Goal: find the pressure that brings the lattice parameter a of CaMg3H8 (Immm) to 6.32 Å, give or take 0.01 Å. Method: PBE+D3(BJ), code: SIESTA 5.4.2. Only 0, 1.5, 3, 4.5 and 6 GPa are available as settings for a run.

Starting point: 0 GPa, which gives 6.36 Å.
The current result is too high. It helps to recall that pressure usually shortens the lattice parameters. Following that, we moved to 1.5 GPa, with a result of 6.32 Å.
That meets the target of 6.32 Å within the tolerance, so no further runs are needed.